# Biaxial strain in the (001) plane as a control parameter for the volume per atom of ZnGeN2 (Pna2_1)

For ZnGeN2 (Pna2_1), the biaxial strain in the (001) plane required to bring the volume per atom to 11.548 Å³, within 0.040 Å³, was established by a series of PBE calculations with VASP. Runs can be performed only at the settings -2, -1, 0, +1 and +2 %, and no intermediate values are accessible.

At 0 %, a value of 11.743 Å³ was obtained. The value obtained so far was too high. Since stretching a crystal usually gives it more volume, the search moved to -2 %, which gave 11.384 Å³. A straight line through the last two runs reaches the target at about -1.1 %. The nearest available setting, -1 %, gave 11.563 Å³. The target of 11.548 Å³ is thus met within the tolerance, and the search was concluded after three runs.

The runs described above are summarized below in chronological order.

\begin{tabular}{lr}
\hline
strain (\%) & volume per atom (Å³) \\
\hline
0 & 11.743 \\
-2 & 11.384 \\
-1 & 11.563 \\
\hline
\end{tabular}